**Selection among crystals that contain germanium by minimum direct gap**

A crystal is sought among 11 crystals that contain germanium whose minimum direct gap lies within 0.1 eV of 3.4 eV. The candidates are calculated in turn with PBE, run in GPAW. Earlier calculations give the following values of formation energy for the candidates.

| candidate | formation energy (eV/atom) |
|---|---|
| HfGeSn2O8 (P2/m) | −2.05 |
| Zr2HfGeO8 (P-4m2) | −2.83 |
| Si3Ge (C2/m) | 0.02 |
| CdSi2GeO7 (C2) | −2.04 |
| Si5GeSn2 (Cmm2) | 0.11 |
| Ge3Sn3N8 (R3) | 0.27 |
| Si2Ge (C2/c) | 0.03 |
| SiGeSn2O8 (Immm) | −1.77 |
| SiGePbO6 (P2) | −1.54 |
| Si4Ge (Cm) | 0.01 |
| ZrGeO4 (P2/c) | −2.43 |

For crystals that contain germanium, earlier results suggest that a higher formation energy usually comes with a smaller minimum direct gap, so the choice follows that trend.

For Si5GeSn2, chosen first, the result is 0.3 eV.

Since the value falls short of the target, we turn to a crystal with a lower formation energy, ZrGeO4 (−2.43 eV/atom). Its result is 3.4 eV.

Its result lies within the tolerance, so this is the crystal that was looked for.